To find the volume per atom at which I (Pm-3m) had a pressure of −1.3 GPa, within 0.2 GPa, a series of PBE calculations was run in VASP. Only the settings 17.96, 28.38, 31.719, 35.058, 38.397, 41.767, 44.963 and 46.597 Å³ were available for the runs.

Starting at 44.963 Å³, the first result was −0.8 GPa.

At this stage the result was too high. It is known that a smaller volume means a higher pressure, so the search moved to 46.597 Å³. There the value was −1.3 GPa. This was within the tolerance, and the search ended there.